**Setting the biaxial strain in the (010) plane to reach a wanted band gap for LiAgS (Cmcm)**

Let us find the biaxial strain in the (010) plane at which LiAgS (Cmcm) reaches a band gap of 1.54 eV, to within 0.01 eV. We try settings one at a time, calculating each with VASP at the PBE+D3(BJ) level. Only the settings -2, -1, 0, +1 and +2 % are open to us, so we work with these.

At +2 %, the first calculation gives 1.56 eV. We began at one end of the range and got a value above the target. The search can only continue in one direction now. Trying 0 % gives 1.46 eV.

Now the target is bracketed by 0 % and +2 %. We pick +1 %, between the two, and get 1.51 eV. Here the search runs out of settings. Between the neighbours +1 % and +2 % the result passes through 1.54 eV, but neither lands within the tolerance. We report +2 % as the closest, with 1.56 eV, and note that a straight line between the two results meets the target at about +1.6 %.